## Finding a crystal of the required Debye temperature among crystals of four elements

Which of these 14 crystals of four elements comes to a Debye temperature of 227 K within 20 K? Candidates are taken one at a time, with PBEsol calculations in VASP.

Earlier calculations give the following values of volume per atom for the candidates.

```
candidate              volume per atom (Å³)
LaSc2S4Cl (P4/mmm)                     27.8
Al2GaB3N6 (Cm)                          8.2
ZnCdHgTe3 (Imm2)                       32.1
ScGaCu2O4 (R-3m)                       11.8
InAgTeSe (I2_12_12_1)                  30.1
YGaCu2O4 (P-3m1)                       13.1
NbMo2CN2 (P3m1)                        10.3
Sc2Al2InN5 (C2/m)                      10.4
AlBAsN (R3m)                           12.4
Rb2TaNbO6 (P4/mmm)                     13.1
AlCdSbSe (R3m)                         28.6
HfZn2GeO6 (R3)                         10.5
Zn2HgTe2Se (I-4m2)                     28.1
YScV2O8 (I-4)                          11.0
```

Previous results suggest that, for crystals of four elements, the Debye temperature is mostly lower where the volume per atom is larger. Candidates are picked with this in mind. A first run on AlBAsN returns a Debye temperature of 702 K. That is too high, so a crystal with a larger volume per atom is next: AlCdSbSe, whose volume per atom is 28.6 Å³. It gives 230 K. That is the one. Two runs in all.